# Pressure and the density of LiNbSe3 (R-3c)

We seek the pressure that brings the density of LiNbSe3 (R-3c) to 5.376 g/cm³, within 0.010 g/cm³, using PBEsol calculations in VASP 6.6.1. Given: calculations can be carried out at 0, 1, 2 and 4 GPa and at no intermediate or further setting.

First result, at 0 GPa, is 5.087 g/cm³.

The value so far is too low. Since pressure raises the density, the next setting is 1 GPa, on the side this indicates. It gives 5.165 g/cm³.

The linear estimate is about 3.7 GPa, and the nearest setting available is 4 GPa. It gives 5.379 g/cm³.

The target is 5.376 g/cm³, and this result is within the tolerance. Total: three runs.